Adjusting the density of Ca3WO6 (R-3) by varying the biaxial strain in the (0001) plane

Target: a density of 4.790 g/cm³ for Ca3WO6 (R-3), within 0.008 g/cm³, reached by adjusting the biaxial strain in the (0001) plane. Method: PBEsol, in Quantum ESPRESSO 7.5. The possible settings for a run are limited to -2, -1, 0, +1 and +2 %, so the answer has to be found among these values.

Run 1 is made at 0 %. It gives 4.850 g/cm³. So far the result is too high. It is known that stretching a crystal usually lowers its density. The search therefore continues with +2 %, and the calculation returns 4.764 g/cm³. A linear estimate from the last two points puts the target near +1.4 %, so the run is made at +1 %, the closest setting available, and gives 4.806 g/cm³. The target of 4.790 g/cm³ is bracketed by the neighbouring settings +1 % and +2 %, but it is reached by neither of them within the tolerance. The smaller deviation belongs to +1 %, with 4.806 g/cm³. Drawing a straight line between the two results, the target would lie at about +1.4 %.